We looked for a crystal with a density of 4.529 g/cm³, within 0.200 g/cm³, among 10 crystals of space group Cmmm. Each candidate was calculated in turn with PET-OMAD-S in UPET.

Before the search, the mean atomic mass of every candidate was available. These values are listed in the table that follows.

<table>
<tr><th>candidate</th><th>mean atomic mass (u)</th></tr>
<tr><td>RuSiO4</td><td>32.19</td></tr>
<tr><td>WMoO6</td><td>46.97</td></tr>
<tr><td>ZrTi2SiO8</td><td>28.59</td></tr>
<tr><td>WMoSe6</td><td>94.20</td></tr>
<tr><td>TaWSi2Ge2</td><td>94.37</td></tr>
<tr><td>Cu2AuPdSn2</td><td>111.32</td></tr>
<tr><td>TaNbW2Si8</td><td>72.18</td></tr>
<tr><td>ZrGeO4</td><td>37.98</td></tr>
<tr><td>ZrNb5N6</td><td>53.32</td></tr>
<tr><td>CoNi2RuSi8</td><td>41.84</td></tr>
</table>

The selection was guided by earlier results for crystals of space group Cmmm, in which the density was mostly higher where the mean atomic mass was higher. For TaNbW2Si8, the first candidate, the density was 8.642 g/cm³. Too high a value led to ZrTi2SiO8, whose mean atomic mass of 28.59 u was lower. The calculation gave 4.644 g/cm³. It was thus the crystal that had been looked for, with a result matching the target of 4.529 g/cm³.